At which strain along [001] under uniaxial stress does the minimum direct gap of SiGe (Pmma) reach 0.85 eV, within 0.01 eV? This is answered here by calculations with rSCAN in GPAW. The crystal structures were relaxed beforehand with PBE, a different method from the one used for the values here. The data set covers the settings 0, +1.2, +2.4 and +3.6 % and no others.

A first calculation at 0 % yields 0.81 eV. Run one used an extreme setting and fell short of the target. With only one direction left to try, +2.4 % came next and gave 0.88 eV. A straight line through the last two runs reaches the target at about +1.4 %. The nearest available setting is +1.2 %, which gives 0.85 eV. Since this lies within the tolerance, the search is finished.